### Determination of the pressure at which CaCu2Si2 (I4/mmm) attains a specified density

Calculations with PBEsol in GPAW are used to establish the pressure that gives CaCu2Si2 (I4/mmm) a density of 4.670 g/cm³, to within 0.020 g/cm³. Only the settings 0, 2, 4, 6 and 8 GPa can be used for runs.

A first calculation is made at 6 GPa, with the result 4.931 g/cm³. The current value being too high, the next setting is taken on the side indicated by the fact that pressure raises the density. At 4 GPa, 4.851 g/cm³ is found. From a straight line through the two latest points, the target is expected at about -0.5 GPa. A run at 0 GPa, the nearest possible setting, gives 4.679 g/cm³. Agreement with the target within the tolerance is reached, and the search is closed, three runs having been made.